## Finding the biaxial strain in the (0001) plane at which SnPbTeSe (R3m) reaches a given volume per atom

SnPbTeSe (R3m): which biaxial strain in the (0001) plane gives a volume per atom of 29.382 Å³, to within 0.050 Å³? Calculations with PBEsol in VASP should answer this. Only -3.6, -2.4, -1.2 and 0 % can be run, and nothing else is available.

Starting at 0 % gives 29.697 Å³. -1.2 % next, because the value is too high and stretching a crystal usually gives it more volume. Result: 29.362 Å³. Inside the tolerance, so search finished. Total: two runs.